Among 10 crystals that contain indium, we look for one with a minimum optical phonon frequency of 85.1 cm⁻¹ ± 2.0 cm⁻¹. Candidates are calculated one by one with PET-OMat-S in UPET.

Each candidate's bulk modulus is already available from earlier calculations, as shown here.

```
candidate          bulk modulus (GPa)
In4SbP3 (Cm)                     49.9
YAlIn2N4 (Pm)                   126.1
Al3In2As3P2 (R3m)                63.2
In6Sb5P (P-4m2)                  40.6
AlIn2As2P (Imm2)                 57.1
Y4InN5 (R-3m)                   153.8
Sc3In2N5 (Immm)                 178.6
NaEuInHg (P4/nmm)                24.8
GaInP2 (P3m1)                    65.5
Al3Ga3In2N8 (Pm)                159.0
```

Earlier calculations on crystals that contain indium show bulk moduli and minimum optical phonon frequencies rising mostly together: a higher bulk modulus tends to come with a higher minimum optical phonon frequency. The search relies on this.

For Y4InN5, the first candidate, the calculated minimum optical phonon frequency is 75.4 cm⁻¹. Since the value falls short of the target, we pick Sc3In2N5, with a higher bulk modulus of 178.6 GPa. Its result is 107.0 cm⁻¹. A straight line through the two latest results reaches the target at a bulk modulus near 161.4 GPa. Al3Ga3In2N8 has the closest bulk modulus of the remaining crystals, 159.0 GPa, and yields 86.1 cm⁻¹. With this result, the crystal fits the target of 85.1 cm⁻¹, and no further candidates are needed. The search took three runs.